### Matching a target mean nearest-neighbour distance within crystals that contain germanium

This report follows a search among 12 crystals that contain germanium. The target is a mean nearest-neighbour distance of 2.611 Å within 0.050 Å, and we calculate each candidate with r2SCAN in the unnamed plane-wave code.

The table below lists the mean atomic mass of each candidate, which is already known.

```
candidate          mean atomic mass (u)
SiGeO4 (I4_1/amd)                  27.5
Si7GeC8 (P3m1)                     22.8
LaScGe (I4/mmm)                    85.5
CaCdGeP2 (P6_3mc)                  57.4
Ge3Sn (Cmmm)                       84.1
Ge2SiN4 (Pm)                       32.8
YGeSbTe4 (I-4m2)                  113.4
Cu4GeTe5 (R-3m)                    96.5
Mg2Ge2AsP3 (C2)                    45.2
LaPd2Ge2 (I4/mmm)                  99.4
VRuGe (P-6m2)                      74.9
Si2Ge (P-3m1)                      42.9
```

The search relies on earlier results for crystals that contain germanium, in which a higher mean atomic mass mostly comes with a larger mean nearest-neighbour distance.

The search begins with Mg2Ge2AsP3. Its mean nearest-neighbour distance is 2.396 Å. We are below the target and move to a higher mean atomic mass: CaCdGeP2, at 57.4 u, yields 2.588 Å. This is the crystal in question, and the search ends after two runs.